Search across 12 films that contain selenium. Target ionisation energy: 5.30 eV ± 0.07 eV. Each candidate is run with PBEsol in Quantum ESPRESSO. Band gap of the candidates, from earlier calculations:

```
candidate	crystal structure	film	band gap (eV)
Cd3Hg2Se5(100)	I-4m2	6.5 Å	1.0
MgZn2Se3(010)	Imm2	18.3 Å	1.8
Pb5Te4Se(110)	I4/mmm	12.8 Å	0.9
Cd5Te2SeS2(11-20)	R3m	4.3 Å	2.0
Ca2Ge2Te3Se3(010)	Cm	9.6 Å	0.8
HgSe(10-10)	P3_121	9.8 Å	1.0
MgSe(110)	zinc blende	12.6 Å	2.7
Pb2TeSe(110)	Pmc2_1	6.3 Å	0.9
ZnCd4Te4Se(11-20)	R3m	8.9 Å	1.4
Zr3Hf3Se4O8(001)	–	8 Å, Se at the surface	1.5
Zn5SeS4(11-20)	R3m	5.7 Å	2.5
In2SeS(100)	Pmn2_1	8.1 Å	0.9
```

Earlier results on films that contain selenium show a trend: where band gap is larger, ionisation energy is mostly higher. Candidates are chosen with this in mind. Run 1, Zr3Hf3Se4O8(001): 6.47 eV. The result is above target, so Pb5Te4Se(110), with a smaller band gap of 0.9 eV, is next. It gives 4.58 eV. Result too low. Next candidate ZnCd4Te4Se(11-20), band gap 1.4 eV, larger than before. Result 5.34 eV. Target met. This crystal ends the search after three runs.